A crystal with an effective hole mass of 3.078 mₑ, to within 0.100 mₑ, is to be found among 11 crystals of four elements. Each candidate is calculated in turn with r2SCAN in GPAW 26.7.0. The crystal structures had been relaxed with PBEsol before these calculations. Earlier calculations provide the band gap of every candidate. The values are shown below.

| candidate | band gap (eV) |
|---|---|
| BeCd3Se2S2 (P3m1) | 1.4 |
| Na2MoSnO6 (R-3) | 2.7 |
| TaCu3SeS3 (R3m) | 2.0 |
| ZnGeSeC (I2_12_12_1) | 0.3 |
| Zn2CdHgSe4 (P3m1) | 0.7 |
| LuAl2InO6 (R3) | 3.7 |
| Ga6SbAs2P3 (Cm) | 0.7 |
| BeCd3SeS3 (P3m1) | 1.5 |
| ZrGe2SnO8 (C222) | 2.7 |
| Na2Zn2SeC (P4mm) | 0.9 |
| Ga2Sb2As3P (Pm) | 1.0 |

Among crystals of four elements, a larger band gap has mostly been found together with a larger effective hole mass in earlier results, and the selection was guided accordingly.

The first candidate is BeCd3Se2S2, and its effective hole mass comes out as 0.422 mₑ. Since the value is too low, a candidate with a larger band gap is chosen. Na2MoSnO6 (2.7 eV) gives 3.076 mₑ. The target 3.078 mₑ is thereby met, so this crystal was taken as the one looked for.